### Adjusting biaxial strain in the (010) plane to reach a chosen effective electron mass in WMoO6 (Pmn2_1)

The question addressed is which biaxial strain in the (010) plane gives WMoO6 (Pmn2_1) an effective electron mass of 1.020 mₑ to within 0.020 mₑ. The answer comes from a series of rev-vdW-DF2 calculations in VASP. The available settings are -1, 0, +1 and +2 %, and runs at any other setting are not possible.

The search begins at -1 %, where the calculation gives 0.666 mₑ. With the starting setting at the edge of what is available and its result below the target, the search can only proceed in one direction. It moves to +1 %, where the calculation returns 0.886 mₑ. A linear estimate based on the last two runs gives about +2.2 %, and the run at the nearest available setting, +2 %, results in 1.027 mₑ. Since the result falls inside the tolerance, the search is complete after three runs.